Which of 13 crystals that contain oxygen has a band gap of 3.19 eV, within 0.10 eV? We calculate the band gap one candidate at a time with PBEsol in GPAW 26.7.0. Structural relaxation was done beforehand, with r2SCAN.

For each candidate, the mean atomic mass is known in advance:

| candidate | structure | mean atomic mass (u) |
|---|---|---|
| ZrSi2GeO8 | Pm | 29.00 |
| Si3GeO8 | Pmmm | 23.74 |
| K6Si2O7 | P2_1/c | 26.85 |
| PbSb2S3O3 | Cm | 66.10 |
| LuNbO4 | P-4m2 | 55.31 |
| SrSn2PbO6 | P4/mmm | 62.82 |
| SnO2 | I4_1/amd | 50.24 |
| Ta3VO10 | Pm | 53.84 |
| ReWO6 | Cmmm | 58.26 |
| SiGeO4 | P2/c | 27.45 |
| HfGeO4 | P-4m2 | 52.52 |
| NaMoO3F | P2_1/m | 30.99 |
| GePb2O6 | C222 | 64.78 |

Earlier results for crystals that contain oxygen show that those with a higher mean atomic mass mostly have a smaller band gap. We use this to guide the choice.

We start with SnO2. Its band gap comes out as 1.36 eV. Because the result is too low, K6Si2O7 is calculated next. Its mean atomic mass of 26.85 u is lower, and it yields 3.64 eV. A linear estimate based on the last two results gives a mean atomic mass of about 31.47 u. The closest remaining candidate, NaMoO3F with 30.99 u, gives 3.07 eV. Following a straight line through the last two points, we look for a mean atomic mass near 30.12 u. That leads to ZrSi2GeO8 (29.00 u), with a result of 1.23 eV. The result for ZrSi2GeO8 moved away from the target, against the rule of thumb, so the mean atomic mass is not all that counts. The search goes on. Because the result is too low, SiGeO4 is calculated next. Its mean atomic mass of 27.45 u is lower, and it yields 3.22 eV. This is the crystal we were looking for, so the search ends here.